This section follows a search for the biaxial strain in the (0001) plane that gives BeO (wurtzite) a Young's modulus of 377 GPa, within 1 GPa, the Young's modulus being calculated with PBEsol in Quantum ESPRESSO 7.5. Only the settings -1.5, -1, -0.5 and 0 % are open to calculation, which means that the value in question has to be located within this fixed set.

We begin at 0 %, where the calculation gives 375 GPa. Since the first run used a boundary setting and fell short of the target, there was no choice about the direction in which to proceed. The following run, with −1 %, gave 385 GPa. The target is now bounded by the results at −1 % and 0 %. A run at −0.5 %, which lies between the two, gives 380 GPa. With −0.5 % and 0 % adjacent among the available settings and their results lying on opposite sides of 377 GPa, no setting remains that could satisfy the tolerance. The nearest result, 375 GPa, comes from 0 %. A linear estimate between the two suggests that the target would be met at about −0.20 %.